The task is to find the pressure that puts the lattice parameter a of TiSiO4 (I4_1md) at 6.2595 Å, with a tolerance of 0.0030 Å. We calculate with rigid-ion Morse, using LAMMPS. The available settings are 0, 1.5, 3, 4.5 and 6 GPa. There are no runs at any other setting.

The first run is at 6 GPa and gives 6.2172 Å.

The value so far is too low. Since pressure usually shortens the lattice parameters, the next setting to try is 4.5 GPa, on the side that this points to. It gives 6.2306 Å.

Draw a straight line through the last two points: it hits the target near 1.3 GPa. We take 1.5 GPa, the closest setting, and get 6.2592 Å.

That is within the tolerance, so the search stops here.

The table below repeats each run from the text above, in chronological order.

```json
[
  {"pressure (GPa)": 6, "a (Å)": 6.2172},
  {"pressure (GPa)": 4.5, "a (Å)": 6.2306},
  {"pressure (GPa)": 1.5, "a (Å)": 6.2592}
]
```